Target lattice parameter c for ScGa2InO6 (P3m1): a search over pressure

The aim is to find the pressure at which ScGa2InO6 (P3m1) has a lattice parameter c of 12.28 Å, to within 0.01 Å. I use PBE in SIESTA 5.4.2. Available settings: 0, 2, 4 and 6 GPa. Calculations at other settings are not possible.

Run one, at 0 GPa: 12.32 Å.

Result so far: too high. It is known that pressure usually shortens the lattice parameters, which points to 2 GPa. That run gives 12.26 Å. I stop here without a hit. The target, 12.28 Å, falls between the results for the adjacent settings 0 GPa and 2 GPa, and neither result is close enough. I record 2 GPa as the closest, with 12.26 Å, and a linear estimate of about 1.3 GPa for the point where 12.28 Å would be reached.